We search 12 crystals of space group P3m1 for a lattice thermal conductivity at 300 K of 11.47 W/(m K), within 1.00 W/(m K). Each candidate needs its own calculation. These use r2SCAN in the unnamed plane-wave code.

For each candidate, the transverse speed of sound is already known from previous calculations. The table collects them.

```
candidate    transverse speed of sound (km/s)
Ga2InSbAs2                              2.497
Al3GaIn2Sb6                             2.400
ZnCdO2                                  1.993
Ga2InAs2P                               2.842
Zn3TeS2                                 2.543
Al2GaSbAs2                              3.016
Ga5InAs6                                2.823
AlIn2AsP2                               2.891
Si7Ge5                                  4.176
Mg2ZnCdO4                               2.804
GaAlAs2                                 3.175
In2AsP                                  2.475
```

We know something about crystals of space group P3m1 from earlier results. Their transverse speed of sound and lattice thermal conductivity at 300 K mostly rise together. So a candidate with a higher transverse speed of sound likely has a higher lattice thermal conductivity at 300 K.

The first candidate is Ga5InAs6. Its lattice thermal conductivity at 300 K comes out as 20.86 W/(m K).

We are above the target. Next is Ga2InSbAs2, with a lower transverse speed of sound of 2.497 km/s. Its result is 10.81 W/(m K).

The result is close enough to the target. This crystal is the answer.